The minimum direct gap of 10 crystals that contain germanium is to be calculated with PBE in VASP 6.6.1, one candidate at a time, until one meets 2.245 eV within 0.080 eV.

For each candidate, the volume per atom has already been calculated, and these values are collected in the following table.

```
candidate    structure  volume per atom (Å³)
HfGeSn2N4           Cm                 15.81
SiGePb2C4         P3m1                 14.88
Si5GeSn2            Pm                 24.29
Ti3GeO8          P-4m2                 11.58
ZrGeO3            P4mm                 14.45
SiGe3            P-6m2                 23.06
Sc4GeSnTe8        C222                 30.42
GeSnN2            Ima2                 14.36
GeS2            P6_222                 30.34
Ge2Sn4Te5Se       P3m1                 30.72
```

Since earlier results for crystals that contain germanium show a larger volume per atom mostly accompanying a smaller minimum direct gap, the search among them relied on this tendency.

Starting with SiGe3, the calculated minimum direct gap is 0.194 eV. The result is below the target, so Ti3GeO8, with a smaller volume per atom of 11.58 Å³, is calculated next and gives 2.309 eV. The search thus ends with this crystal as the one that was sought.